We seek the biaxial strain in its plane at which Hg3AsSe4I (single layer) has a minimum direct gap of 2.149 eV, to within 0.005 eV. The answer comes from LDA calculations run in SIESTA. No settings other than 0, +0.5, +1 and +2 % can be run.

The search begins at 0 %, which yields 2.171 eV.
The opening run, at an outermost setting, returned a value above the target. All remaining candidates lie on one side of it. The search continues with +1 %, which gives 2.124 eV.
Fitting a straight line through the last two runs suggests about +0.47 %. At +0.5 %, the nearest available setting, the value is 2.146 eV.
With this value the target is reached within the tolerance. The search is complete.